### Finding the pressure that gives GaP (zinc blende) the wanted minimum direct gap

I want to find the pressure at which GaP (zinc blende) has a minimum direct gap of 2.38 eV, to within 0.10 eV. The runs use PBE in the unnamed plane-wave code. The setup allows runs at 0, 0.9, 2.1, 4.5, 9, 15, 22.5 and 30 GPa, with no settings in between or beyond these.

The first run, at 0 GPa, gives 1.58 eV. The starting point was the extreme setting, and the value it produced was too low. Because no setting lies further out, the remaining candidates are all on one side. Running 4.5 GPa gives 2.01 eV.

A straight line through the last two runs reaches the target at about 8.37 GPa. The nearest available setting is 9 GPa, which gives 2.37 eV. With this result inside the tolerance, the search is complete after three runs.

The table below lists all runs described above, in the order in which they were made.

```
pressure (GPa)	minimum direct gap (eV)
0	1.58
4.5	2.01
9	2.37
```